Calculations with LDA in SIESTA 5.4.2, made one candidate at a time, are used to find which of 12 elemental crystals reaches a longitudinal speed of sound of 5.522 km/s, within 0.200 km/s.

The mean nearest-neighbour distance of every candidate is known from earlier calculations and is listed here.

\begin{tabular}{lr}
\hline
candidate & mean nearest-neighbour distance (Å) \\
\hline
Sn (P6\_3/mmc) & 2.81 \\
Si (diamond) & 2.35 \\
Si (Cmcm) & 2.34 \\
Re (fcc) & 2.73 \\
C (diamond) & 1.54 \\
Ti (fcc) & 2.83 \\
Nb (bcc) & 2.82 \\
Mg (fcc) & 3.13 \\
Nb (Fd-3m) & 2.83 \\
Te (C2/m) & 3.16 \\
Sn (I4/mmm) & 3.25 \\
In (hcp) & 3.27 \\
\hline
\end{tabular}

The choice is guided by what earlier results show for elemental crystals: those with a larger mean nearest-neighbour distance mostly have a lower longitudinal speed of sound.

First up is Si (diamond): its longitudinal speed of sound comes out at 8.660 km/s. That is too high, so the next candidate should have a larger mean nearest-neighbour distance: Re, with 2.73 Å. It gives 5.641 km/s. This is the crystal being sought, so the search ends here.